Searching crystals of space group R-3 for a given minimum direct gap

Question: which of 9 crystals of space group R-3 has a minimum direct gap of 2.674 eV, within 0.080 eV? The minimum direct gap is calculated with SCAN in VASP, one candidate at a time. The atomic positions and cells were relaxed with PBEsol before this step.

Candidates and their known mean atomic mass:

```
candidate  mean atomic mass (u)
In6WO12                   56.04
TiCdB2O6                  27.79
MgGeO3                    28.99
MgTiB2O6                  18.98
MnCoO3                    32.37
Ba2LaTaO6                 69.05
BaTiB2O6                  30.28
TiHgB2O6                  36.61
Li8ZrO6                   16.18
```

Earlier results for crystals of space group R-3 show a trend. Those with a higher mean atomic mass mostly have a smaller minimum direct gap. This guides the choice. First candidate: TiHgB2O6, giving 2.869 eV. The result is above the target. So the next pick is In6WO12, with a higher mean atomic mass of 56.04 u. It gives 2.698 eV. This crystal matches the target 2.674 eV. The search stops after two runs.